### Locating a desired value of elastic constant C44 among crystals of three elements

Among 11 crystals of three elements, a crystal with an elastic constant C44 of 42.0 GPa, within 3.0 GPa, was sought by calculating the elastic constant C44 of one candidate after another with PET-OMat-S in UPET.

The candidates and their volume per atom, as known from earlier calculations, are set out below.

<table>
<tr><th>candidate</th><th>structure</th><th>volume per atom (Å³)</th></tr>
<tr><td>HfTiSi</td><td>P4/nmm</td><td>17.3</td></tr>
<tr><td>Nb3V3Fe2</td><td>R3m</td><td>14.4</td></tr>
<tr><td>Ti6ZnNi</td><td>Pm-3</td><td>15.6</td></tr>
<tr><td>Hf5SiN8</td><td>R-3m</td><td>12.5</td></tr>
<tr><td>LiAlS2</td><td>R-3m</td><td>16.0</td></tr>
<tr><td>TaIrSi</td><td>half-Heusler</td><td>17.6</td></tr>
<tr><td>ScVHg</td><td>I4mm</td><td>19.2</td></tr>
<tr><td>CdZnS2</td><td>P3m1</td><td>23.1</td></tr>
<tr><td>Li3VS4</td><td>P-43m</td><td>26.5</td></tr>
<tr><td>Nb3Co12W</td><td>P4/mmm</td><td>12.0</td></tr>
<tr><td>Sc5NiAg4</td><td>P4/mmm</td><td>19.4</td></tr>
</table>

In earlier results for crystals of three elements, the elastic constant C44 mostly falls as the volume per atom rises, and this relation guided which candidate came next.

The first candidate is Nb3V3Fe2, whose elastic constant C44 comes out as 78.5 GPa. The value being too high, the search turns to TaIrSi, which has a larger volume per atom (17.6 Å³). Its calculated value is 87.0 GPa. With TaIrSi, the result moved away from the target despite the rule of thumb, a sign that the volume per atom does not account for everything. As the value is above the target, CdZnS2 is chosen next for its larger volume per atom of 23.1 Å³, and it gives 20.8 GPa. This is too low, so a crystal with a smaller volume per atom is taken next: Sc5NiAg4, with a volume per atom of 19.4 Å³. It gives 42.6 GPa. This crystal is therefore the one that was sought, and the search ended there.